The aim of this part of the work was to locate the pressure for which the volume per atom of AgAuPd6Sn4 (P-3m1) equals 17.045 Å³ within a tolerance of 0.040 Å³. The calculations were carried out with PBE in VASP. Since runs are possible only at 0, 1.5, 3 and 6 GPa, the answer is restricted to these values.

Starting at 0 GPa, we obtain 17.831 Å³. It is known that pressure lowers the volume per atom. As the current result was too high, this pointed to 1.5 GPa as the next setting, and the run there gave 17.615 Å³.

Drawing a straight line through the last two points suggests that the target is reached at roughly 5.5 GPa. At the nearest available setting, 6 GPa, the calculation yields 17.058 Å³. This value lies within the tolerance, so the search was complete after three runs.